The biaxial strain in the (001) plane at which TiTaAl6 (P4/mmm) reaches a given in-plane stress

At what biaxial strain in the (001) plane does the in-plane stress of TiTaAl6 (P4/mmm) come to -2.697 GPa, within 0.300 GPa? This is answered by calculations with PET-MAD-S 1.6, carried out in UPET 0.3.1. The data set contains runs for -1, -0.5, +0.5 and +1 %, and for no other settings.

A first run is made at -0.5 %. It gives -1.402 GPa.

The value so far is too high. Since more stretching needs more tensile stress, the next run uses -1 %, which gives -2.902 GPa.

The result is within the tolerance, so the search stops here.